Matching a wanted effective electron mass among crystals of space group P3m1

The question is which of 11 crystals of space group P3m1 has an effective electron mass of 1.098 mₑ, within 0.040 mₑ. The effective electron mass is calculated with PBE in FLEUR, for one candidate at a time. These calculations start from structures relaxed with PBEsol.

The table below lists the band gap of each candidate. These values come from earlier calculations.

```
candidate,band gap (eV)
AlGaInP3,1.160
MgCdHgTe3,0.383
ScAl2N3,2.953
Mg2ZnCdO4,1.035
ScAlB2N4,1.971
HfSiC2,1.233
MgHgTe2,0.331
SiC5,1.149
SrAlGeH,0.589
ZnPbSeS,0.680
NaSbTe2,0.448
```

Earlier work on crystals of space group P3m1 gives a rule. A larger band gap mostly means a larger effective electron mass. The search follows this rule.

The search begins with MgCdHgTe3, which gives 0.042 mₑ. This falls short of the target. The next crystal, ScAl2N3, has a larger band gap of 2.953 eV. Its result is 1.092 mₑ. So this crystal meets the target of 1.098 mₑ. The search stops.